# Finding the right pressure for the volume per atom of CuBiSbCl (P3m1)

Our aim was to tune the pressure until the volume per atom of CuBiSbCl (P3m1) came within 0.1 Å³ of 26.9 Å³. All runs were done in CP2K with LDA. Our choice was restricted to the settings we could actually run, which were 0, 0.5, 1 and 2 GPa.

At 0 GPa, the result is 28.5 Å³. Since pressure lowers the volume per atom and our value was too high, it made sense to try 1 GPa next. That run gave 27.6 Å³.

A linear estimate based on the last two runs gives about 1.78 GPa. We ran 2 GPa, as close to that as possible, and obtained 26.9 Å³. This meets the target of 26.9 Å³ within the tolerance, which ends the search.

For reference, the following table collects every run described above in the order they were done.

<table>
<tr><th>pressure (GPa)</th><th>volume per atom (Å³)</th></tr>
<tr><td>0</td><td>28.5</td></tr>
<tr><td>1</td><td>27.6</td></tr>
<tr><td>2</td><td>26.9</td></tr>
</table>